# Finding the shear strain between [001] and [110] at which TiCoAs (half-Heusler) reaches a target mean nearest-neighbour distance

In this protocol the shear strain between [001] and [110] is varied until the mean nearest-neighbour distance of TiCoAs (half-Heusler), calculated with PET-OMAD-S in UPET, matches 2.373 Å within 0.002 Å. Within the present set of calculations, the setting can take only the values 0, +1.5, +3 and +4.5 %, and values in between are not accessible.

The first run, at +4.5 %, gives 2.360 Å. With the first run placed at the outermost setting and its result below the target, every remaining candidate lies on one side. The next step is +3 %, and it gives 2.373 Å. With this value inside the tolerance, the search is complete after two runs.